The aim was to find which of 12 crystals of space group P2_1 had a formation energy of -2.90 eV/atom, within 0.10 eV/atom. The formation energy was calculated for one candidate at a time with PBEsol in Quantum ESPRESSO 7.5. The mean nearest-neighbour distance of each candidate was known from earlier calculations and is listed below.

| candidate | mean nearest-neighbour distance (Å) |
|---|---|
| TiSiO4 | 1.69 |
| Li2H2SO5 | 1.43 |
| CoRuSi2 | 2.32 |
| CrMoSi2 | 2.38 |
| Fe2SiGe | 2.30 |
| SiGeN2O | 1.70 |
| Pt2Bi3P | 2.57 |
| FeCoSi2 | 2.27 |
| ZrHfO4 | 2.08 |
| ScTaO4 | 2.01 |
| Ni2SiGe | 2.36 |
| Mg2SiGeN4 | 1.85 |

Earlier results for crystals of space group P2_1 showed that those with a larger mean nearest-neighbour distance mostly had a higher formation energy. This trend guided the choice of candidates.

First, Pt2Bi3P was calculated. Its formation energy came out as -0.24 eV/atom. Since the value exceeded the target, Mg2SiGeN4 was chosen for its smaller mean nearest-neighbour distance of 1.85 Å. Its result was -1.00 eV/atom. The result lay above the target. The next candidate, TiSiO4, had a smaller mean nearest-neighbour distance (1.69 Å) and gave -2.93 eV/atom. This crystal met the target, so the search stopped here.